The aim was a lattice parameter c of 5.185 Å for LaScAl2O6 (Imm2), within 0.002 Å, by adjusting the pressure. All runs were PBEsol calculations in VASP. The calculations can only be run at 0, 1.5, 3 and 4.5 GPa.

At 0 GPa, the starting point, the result was 5.216 Å. Because pressure usually shortens the lattice parameters, a value that is too high tells you which side of the range to search. I therefore went to 3 GPa and got 5.196 Å. Fitting a straight line to the last two runs points to about 4.6 GPa. The run at 4.5 GPa, as close to that as the settings allow, gave 5.186 Å. That falls within the tolerance, so no further runs were needed.

All the runs are set out below in chronological order.

| pressure (GPa) | c (Å) |
|---|---|
| 0 | 5.216 |
| 3 | 5.196 |
| 4.5 | 5.186 |